The task is to find, among 13 crystals that contain aluminium, one whose formation energy is −0.5691 eV/atom within 0.0200 eV/atom. Calculations use PBE in GPAW 26.7.0, one crystal at a time. Known mean nearest-neighbour distance of the candidates, from earlier calculations, is listed below.

| candidate | structure | mean nearest-neighbour distance (Å) |
|---|---|---|
| Al3GaAu2 | Pmmm | 2.71 |
| AlIn2As3 | P3m1 | 2.57 |
| Al3In | Cu3Au type | 3.01 |
| AlGa2Sb3 | P3m1 | 2.69 |
| AlCu2Pt | P2/m | 2.61 |
| ZnAl4CdO8 | F-43m | 1.96 |
| GaAlP2 | I-42d | 2.39 |
| Ti4AlW2Sn | R-3m | 2.74 |
| Al3AsP2 | Imm2 | 2.40 |
| Al5Co2 | C2/m | 2.56 |
| Na2Al2SiPb | P4mm | 2.85 |
| Ti2Al2Cu3Ag | Pm | 2.56 |
| TaMn4Al8 | I4/mmm | 2.54 |

Earlier results show a pattern for crystals that contain aluminium. Those with a larger mean nearest-neighbour distance mostly also have a higher formation energy, which guides the next pick. For AlGa2Sb3, the first candidate, the result is −0.1726 eV/atom. Too high, so next is TaMn4Al8, with its smaller mean nearest-neighbour distance (2.54 Å). It comes out at −0.2411 eV/atom. The result exceeds the target, so the search moves to a smaller mean nearest-neighbour distance: Al3AsP2 (2.40 Å) yields −0.5824 eV/atom. This is the crystal that was sought, and the search ends.